### Locating the biaxial strain in the (10-10) plane at which MgO (wurtzite) reaches a target mean nearest-neighbour distance

For MgO (wurtzite), we vary the biaxial strain in the (10-10) plane until the mean nearest-neighbour distance matches 1.959 Å within 0.001 Å. All runs use r2SCAN+D3(BJ) in VASP. The available settings are limited to -2, -1, 0, +1 and +2 %.

Our starting point is +2 %, with a result of 1.966 Å. We know that stretching a crystal usually moves its atoms apart. As the present value is too high, the search continues with 0 % and obtains 1.959 Å. This value is within the tolerance, which ends the search.